# Selecting among crystals of four elements by minimum direct gap

We screened 10 crystals of four elements for a minimum direct gap of 5.385 eV, within 0.080 eV, by calculating one candidate at a time with mTASK in VASP. The geometries were taken from an earlier relaxation with PBEsol.

The previously known mean atomic mass of the candidates is tabulated below.

| candidate | structure | mean atomic mass (u) |
|---|---|---|
| MgCdTeSe | P3m1 | 85.8 |
| ScTaPb2O6 | I4/m | 73.6 |
| ZnAg2SiS4 | I-4 | 54.7 |
| ZnCdTeSe | P3m1 | 96.1 |
| ZnCu2SiS4 | I-4 | 43.6 |
| ZnAu2SiS4 | I-4 | 77.0 |
| MgGaInTe4 | I-4 | 102.7 |
| TaPb2BiO6 | I4/m | 90.0 |
| Li2ZnSiS4 | I-4 | 29.4 |
| CaGaInTe4 | I-4 | 105.0 |

For crystals of four elements, earlier results indicated that the minimum direct gap was mostly smaller when the mean atomic mass was higher. The choice of candidates followed this trend.

The first candidate was ZnAg2SiS4, with a calculated minimum direct gap of 3.438 eV. To raise the result, we selected Li2ZnSiS4, whose mean atomic mass of 29.4 u was lower, and obtained 5.396 eV. The search among crystals ended here, as this candidate matched the target within the tolerance.